The question was which of 13 crystals of four elements would reach a maximum zone-centre phonon frequency without LO shift of 308.54 cm⁻¹, to within 20.00 cm⁻¹. To answer it, the maximum zone-centre phonon frequency without LO shift was calculated for one candidate after another with PET-MAD-S 1.6, using UPET 0.3.1. The table below lists the mean nearest-neighbour distance of each candidate, taken from earlier calculations.

\begin{tabular}{lr}
\hline
candidate & mean nearest-neighbour distance (Å) \\
\hline
LaSc2S4I (P4/mmm) & 2.617 \\
Mg2MoBrN2 (P-6m2) & 2.169 \\
Y2ScInN4 (P2/m) & 2.342 \\
Ti4TaW3C4 (Cm) & 2.100 \\
ZrTaCo4Si4 (Cmmm) & 2.340 \\
RuWCN (Pmn2\_1) & 2.057 \\
NbRuMoC (P-6m2) & 2.289 \\
Hf3TiVN5 (Imm2) & 2.177 \\
La4MgHgSe8 (I-4) & 2.841 \\
Na2Ag2TeSe (P4mm) & 2.912 \\
HfNbWN3 (Imm2) & 2.162 \\
Li2AgHF2 (P-3m1) & 2.094 \\
NbW2SiGe5 (Cm) & 2.675 \\
\hline
\end{tabular}

Among crystals of four elements, a larger mean nearest-neighbour distance had mostly come with a lower maximum zone-centre phonon frequency without LO shift in earlier results, so this trend was followed when picking candidates.

The first calculation was for Ti4TaW3C4, and the result was 732.89 cm⁻¹. The value was too high. The next candidate therefore had a larger mean nearest-neighbour distance: LaSc2S4I, with 2.617 Å, which gave 300.19 cm⁻¹. This crystal was therefore the one sought, found after two runs.